For TaC (rock salt), the share of Ta replaced by Nb was sought at which the density equalled 7.72 g/cm³ to within 0.30 g/cm³. All runs used r2SCAN in the unnamed plane-wave code. No runs could be made outside the settings 0, 25, 50, 75 and 100 %.

The search started at 50 %, which gave 11.06 g/cm³. The first value was above the target. A probe at 25 % was made next and yielded 12.73 g/cm³. The value moved away from the target, so the direction was reversed. At 75 % the result was 9.39 g/cm³. The step had not gone far enough. Going on to 100 % gave 7.74 g/cm³. The result met the target of 7.72 g/cm³ within the tolerance, so no further runs were made.